## Search among crystals of space group P31m that contain sulfur for a set formation energy

Goal: among 13 crystals of space group P31m that contain sulfur, find one with a formation energy of −0.600 eV/atom (tolerance 0.020 eV/atom). Each candidate is calculated separately in the unnamed code at the PBE level.

Known mean nearest-neighbour distance values for the candidates, from earlier calculations:

| candidate | mean nearest-neighbour distance (Å) |
|---|---|
| MgZn3Sn2Se3S3 | 2.506 |
| CdHg5S6 | 2.583 |
| Cd3Hg3Te2SeS3 | 2.648 |
| MgZn3Cd2Se3S3 | 2.474 |
| Zn3Pb3TeSe3S2 | 2.563 |
| Mg2Zn3CdSe3S3 | 2.463 |
| Cd6TeSe2S3 | 2.614 |
| Zn3Hg3TeSe3S2 | 2.500 |
| Cd3Hg3TeSe2S3 | 2.633 |
| Mg2Zn3SnSe3S3 | 2.477 |
| Mg6Te2SeS3 | 2.537 |
| Mg3Zn3TeSe3S2 | 2.463 |
| Zn6Te3SeS2 | 2.461 |

For crystals of space group P31m that contain sulfur, earlier results link a larger mean nearest-neighbour distance with a higher formation energy in most cases. Candidates are picked with this in mind.

For Mg6Te2SeS3, taken first, the formation energy is −1.180 eV/atom. The result lies below the target. The next candidate therefore has a larger mean nearest-neighbour distance: Cd3Hg3Te2SeS3, at 2.648 Å, which gives −0.357 eV/atom. Linear estimate: target at a mean nearest-neighbour distance near 2.615 Å. Of the remaining candidates, Cd6TeSe2S3 at 2.614 Å comes closest. Result: −0.595 eV/atom. It meets the target of −0.600 eV/atom. This is the crystal sought.